**Selecting crystals of space group P-6 that contain tin by lattice parameter c**

This entry searches 9 crystals of space group P-6 that contain tin for a lattice parameter c of 3.48 Å within 0.02 Å. Each candidate is calculated in turn with MACE-MPA-0 in MACE.

Known values of mean atomic mass for all candidates:

```
candidate   mean atomic mass (u)
Ni6SiGeSn                   63.5
Ge3Sn3N8                    49.0
Co6SiGeSn                   63.7
Hf3Sn3P5N3                  77.7
CaHgSnSe3                   99.4
Zr3Sn3P5N3                  59.0
Ge3Sn3P2N6                  51.4
Pt6SiGeSn                  154.4
Pd6SiGeSn                   95.3
```

Within crystals of space group P-6 that contain tin, earlier data link a higher mean atomic mass with a larger lattice parameter c in most cases. This guides the choice, and the rule is not applied beyond crystals of space group P-6 that contain tin.

Starting with Ge3Sn3N8, the calculated lattice parameter c is 3.28 Å.

Below target, so a higher mean atomic mass is needed. Co6SiGeSn, at 63.7 u, gives 3.49 Å.

This crystal is the one that was looked for. No further candidates are checked.